# Target elastic constant C12 among crystals of space group I-42d

An elastic constant C12 of 65.5 GPa, within 4.0 GPa, is looked for among 11 crystals of space group I-42d. Candidates are calculated singly with PBEsol in VASP 6.6.1. For reference, mean nearest-neighbour distance is listed below for all candidates, taken from calculations made earlier.

| candidate | mean nearest-neighbour distance (Å) |
|---|---|
| CuInS2 | 2.33 |
| AgBO2 | 1.72 |
| CdSnP2 | 2.53 |
| Si2SnC | 2.10 |
| GaAuTe2 | 2.66 |
| ZnSnAs2 | 2.50 |
| CuBO2 | 1.64 |
| KGaSe2 | 2.62 |
| InAuTe2 | 2.74 |
| CdSiAs2 | 2.43 |
| Zn2TeSe | 2.50 |

Among crystals of space group I-42d, a larger mean nearest-neighbour distance has mostly been found together with a lower elastic constant C12 in earlier results. The choice of the next candidate was guided by this.

The search is started with CuBO2. Its elastic constant C12 is found to be 181.3 GPa. Since the value is too high, a larger mean nearest-neighbour distance is looked for. CdSnP2 (2.53 Å) is chosen and gives 51.9 GPa. The linear estimate from the last two results is a mean nearest-neighbour distance of about 2.44 Å. The remaining candidate nearest to that is CdSiAs2, at 2.43 Å, and it gave 50.6 GPa. For CdSiAs2, the value moved away from the target, contrary to the rule of thumb. The mean nearest-neighbour distance is therefore not the only factor, and the search goes on. With the result below the target, CuInS2 is calculated next, as its mean nearest-neighbour distance of 2.33 Å is smaller. This yields 64.7 GPa. Since the result lies within the tolerance of the target, the search among the crystals is ended here, after four runs.